### Finding the biaxial strain in the (001) plane that gives CsInCl4 (P4_2/nmc) the wanted minimum direct gap

We need the biaxial strain in the (001) plane that brings the minimum direct gap of CsInCl4 (P4_2/nmc) to 5.185 eV, within 0.009 eV. Runs are made with HSE06@PBE in GPAW. Before these calculations, the structures were relaxed with PBEsol. The calculations cover -2.25, -1.5, -0.75 and 0 %. No other settings are available.

Start at 0 %. Result: 5.242 eV. The first run used a setting at the end of the range. Its result was too high. Only settings on one side remain. The next run uses −1.5 %. It gives 5.205 eV.

By a straight line through the last two results, the target lies at about −2.31 %. Closest setting: −2.25 %. It gives 5.161 eV. No setting meets the tolerance. The target 5.185 eV lies between the results for −2.25 % and −1.5 %, two neighbouring settings. Neither is close enough. The nearest is −1.5 %, with 5.205 eV. A straight line between the two results reaches the target at about −1.84 %.